Which of 9 crystals of space group R-3m has a lattice parameter a of 3.58 Å, within 0.04 Å? Candidates are calculated one at a time with revPBE+D3(BJ) in VASP.

Below, each candidate is listed with its known mean atomic mass.

\begin{tabular}{lr}
\hline
candidate & mean atomic mass (u) \\
\hline
MgZnO2 & 30.42 \\
PbI2 & 153.67 \\
AgHF2 & 36.72 \\
KBiO2 & 70.02 \\
AgBiO2 & 87.21 \\
LiBiO2 & 61.98 \\
LiHF2 & 11.49 \\
Sb2TeSe2 & 105.81 \\
RbBiO2 & 81.61 \\
\hline
\end{tabular}

Among crystals of space group R-3m, a higher mean atomic mass mostly goes with a larger lattice parameter a. This is known from earlier results. We use it to choose the next candidate. Candidate 1 is Sb2TeSe2. Its lattice parameter a is 4.08 Å. This result is too high, so the next candidate should have a lower mean atomic mass. It is LiBiO2, with a mean atomic mass of 61.98 u, and gives 3.43 Å. A straight line through the last two results puts the target at a mean atomic mass of about 72.09 u. Of the remaining candidates, KBiO2 comes nearest, with 70.02 u. It gives 3.59 Å. This value is within the tolerance. The search ends with this crystal, after three runs.